Calculations with PBEsol in VASP 6.6.1 locate the biaxial strain in the (100) plane that brings the density of Pb4TeSe3 (C2/m) to 8.42 g/cm³, within 0.01 g/cm³. Values exist only at -0.75, 0, +0.75 and +1.5 %, with no intermediate settings.

Initially, at 0 %, the value is 8.37 g/cm³. It is known that stretching a crystal usually lowers its density. As the value obtained so far is too low, −0.75 % is chosen next and yields 8.43 g/cm³. This meets the target within the tolerance and concludes the search. The exact target of 8.42 g/cm³ corresponds, by interpolation, to about −0.625 %.